Finding a crystal with a chosen change in volume per atom among point defects in crystals that contain sulfur

Using PBE+D3(BJ) in the unnamed code, we calculate the change in volume per atom of 13 point defects in crystals that contain sulfur, one at a time, until we find one at -1.381 % within 0.100 %.

From earlier calculations, we already know the distance to the site's neighbours of each candidate. The table below lists these values.

| candidate | crystal structure | defect | mean distance to neighbours (Å) |
|---|---|---|---|
| Ga3InSe2S2 | P3m1 | Sn-doped, cell of 32 atoms | 2.619 |
| GaS | P6_3mc | P-doped, cell of 48 atoms | 2.304 |
| PtSeS | P3m1 | 16.7% Cl | 2.583 |
| Mo4Se5S3 | Cm | Sb-doped, cell of 24 atoms | 2.653 |
| WMoSeS3 | P3m1 | 11.1% Bi | 2.657 |
| TaPt3Se6S2 | Pm | N-doped, cell of 36 atoms | 2.080 |
| WMoS2O2 | P-6m2 | Al-doped, −1% biaxial strain in the (0001) plane, cell of 24 atoms | 2.037 |
| TiNbW2Se4S4 | P-6m2 | 25% Sb | 2.905 |
| ZrSn2SeS5 | P3m1 | P-doped, cell of 36 atoms | 2.623 |
| NbWSe2S2 | P3m1 | 25% Bi | 3.081 |
| Ga8Te2Se3S3 | P3m1 | Fe-doped, cell of 48 atoms | 2.501 |
| ZrHfTe2S2 | P3m1 | 25% I | 2.942 |
| WMo3Te7S | Pm | Cl-doped, cell of 48 atoms | 2.490 |

We can use what earlier results tell us about point defects in crystals that contain sulfur. In these, the ones with a larger distance to the site's neighbours mostly also have a larger change in volume per atom, and this steers the search. The first candidate is Cl-doped WMo3Te7S, and its change in volume per atom comes out at 0.634 %. The value lies above the target, so we turn to N-doped TaPt3Se6S2, whose distance to the site's neighbours of 2.080 Å is smaller. It comes out at -0.674 %. That is too high, so next we take a crystal with a smaller distance to the site's neighbours: Al-doped WMoS2O2, whose distance to the site's neighbours is 2.037 Å. It gives -1.412 %. That makes this crystal the one we wanted, and the search is done.